Searching crystals that contain phosphorus for a chosen effective hole mass

The aim is to find, among 9 crystals that contain phosphorus, one with an effective hole mass of 0.17 mₑ, within 0.01 mₑ. Candidates are calculated one after another with PBEsol+D3(BJ) in Quantum ESPRESSO. Before these calculations, the structures had been relaxed with PBEsol.

Known values of the minimum direct gap, from earlier calculations, are listed for each candidate below.

| candidate | minimum direct gap (eV) |
|---|---|
| Ga6As5P (P3m1) | 0.582 |
| AlBSbP (P3m1) | 1.120 |
| Al6As5P (P3m1) | 1.917 |
| CaBe2P2 (P-3m1) | 1.346 |
| Al4As3P (Cm) | 1.677 |
| AlGaInP3 (P3m1) | 1.068 |
| Al2GaIn3P6 (P3m1) | 0.808 |
| CaCd2P2 (P-3m1) | 0.850 |
| CaZn2P2 (P-3m1) | 1.014 |

The search relies on a trend seen in earlier results for crystals that contain phosphorus. Those with a larger minimum direct gap mostly have a larger effective hole mass.

1. The first candidate is Al4As3P. Its effective hole mass comes out as 0.31 mₑ.
2. That is too high, so the next candidate has a smaller minimum direct gap: CaCd2P2, with 0.850 eV. It gives 0.17 mₑ.

This crystal is the one that was looked for, and the search ends after two runs.